## A hunt through crystals that contain strontium for a target elastic constant C11

We are looking for a crystal with an elastic constant C11 of 69 GPa, within 10 GPa, among 12 crystals that contain strontium. The elastic constant C11 of each candidate is calculated with SevenNet-0 in SevenNet, one by one. From previous calculations, the candidates have these values of formation energy:

<table>
<tr><th>candidate</th><th>structure</th><th>formation energy (eV/atom)</th></tr>
<tr><td>SrCaBi</td><td>I4/mmm</td><td>-0.72</td></tr>
<tr><td>Sr2TiPbO6</td><td>P4mm</td><td>-2.41</td></tr>
<tr><td>SrNb2PbO6</td><td>P4/mmm</td><td>-2.39</td></tr>
<tr><td>SrCeO3</td><td>P3m1</td><td>-3.15</td></tr>
<tr><td>SrCaPd8Sn4</td><td>I422</td><td>-0.69</td></tr>
<tr><td>SrCa6Si</td><td>P4/mmm</td><td>-0.04</td></tr>
<tr><td>Sr3YSi8</td><td>R32</td><td>-0.39</td></tr>
<tr><td>SrPb2F6</td><td>P-3m1</td><td>-2.89</td></tr>
<tr><td>Sr2TaBiO6</td><td>R-3</td><td>-2.58</td></tr>
<tr><td>Sr2TiNbS6</td><td>P4/mmm</td><td>-1.39</td></tr>
<tr><td>SrZrS2F2</td><td>P4mm</td><td>-2.48</td></tr>
<tr><td>SrLaTiAlO6</td><td>F-43m</td><td>-3.25</td></tr>
</table>

The choice is guided by a pattern seen earlier in crystals that contain strontium. Those whose formation energy is higher mostly have a lower elastic constant C11. Our first calculation, for Sr2TaBiO6, gives 220 GPa. The value lies above the target. A crystal with a higher formation energy should help, so SrCaPd8Sn4 (-0.69 eV/atom) is next, giving 124 GPa. That is too high, so the next pick has a higher formation energy: SrCa6Si, at -0.04 eV/atom. It gives 21 GPa. A linear estimate from the last two results points to a formation energy near -0.34 eV/atom. Of those still untested, Sr3YSi8 is closest at -0.39 eV/atom, and it comes out at 75 GPa. With this result, the search is over: this is the crystal we wanted, found after four runs.